A crystal with a volume per atom of 8.192 Å³, within 0.100 Å³, is sought among 9 crystals that contain ruthenium. One candidate at a time is calculated with PBE in GPAW 26.7.0.

The mean atomic mass of each candidate is already known and is listed below.

```
candidate	structure	mean atomic mass (u)
Ag3Ru	Cu3Au type	106.17
IrRu4	P-3m1	119.30
Co4RuSi10	C2/m	41.18
CoRu3Mo2	Cm	92.34
RhRu	R-3m	101.99
Ni2RuPb	Heusler	106.41
RuB4	Pnnm	28.86
Al6Ni2Ru	P-3m1	42.26
BaRu2Bi2	I4/mmm	151.49
```

Earlier results for crystals that contain ruthenium show that those with a higher mean atomic mass mostly have a larger volume per atom. This guides the choice among the candidates.

The search starts with Co4RuSi10, which gives 13.286 Å³. The result is above the target. A lower mean atomic mass is chosen next: RuB4, with 28.86 u, which gives 8.240 Å³. The crystal therefore meets the target. No further candidates were examined.